Target: a mean nearest-neighbour distance of 1.8028 Å, tolerance 0.0400 Å, among 16 crystals of space group Cm. The calculations use PBEsol in VASP 6.6.1 and treat one candidate at a time.

The mean atomic mass of every candidate is already known:

```
candidate	mean atomic mass (u)
AlGa9In2N12	43.84
Mn2WSiO7	39.44
AlIn3Sb2P2	84.61
GaAl3As4	56.29
TiSn3TeSe3S4	74.73
La4C4S3O	59.66
GePb3C2	119.71
AlGa2As3N6	39.60
CdHg4Te4S	145.72
GeSn3TeSe3	99.16
TaAg2Pt2	157.37
MnCdSe2	81.32
Cd5HgTeSe5	107.09
Ti2MoSi5Ge	44.97
ZnCd3Hg4Te8	139.11
TaNbAs4	95.59
```

In crystals of space group Cm, a higher mean atomic mass usually comes with a larger mean nearest-neighbour distance, according to earlier results. The search relies on this. The first calculation treats GeSn3TeSe3 and yields 2.8204 Å. The result exceeds the target. We move to a lower mean atomic mass and pick Mn2WSiO7 (39.44 u), which gives 1.7762 Å. That is within the tolerance, so this crystal is the one sought. The search stops here.